Which thickness of a film with (010) faces gives FeCo (Cmmm) a mean nearest-neighbour distance of 2.4324 Å, within 0.0005 Å? Runs with EAM in LAMMPS 22 Jul 2025 settle it. The search is limited to 4, 6.1, 8.1 and 10.1 Å, as runs at other settings are not possible.

Starting at 6.1 Å gives 2.4301 Å. This falls short of the target. To find the direction, a second run is made at 10.1 Å. The result is 2.4348 Å. The target sits between the runs at 6.1 Å and 10.1 Å, so the next run is at 8.1 Å, with 2.4324 Å. That result is close enough to 2.4324 Å. The search stops after three runs.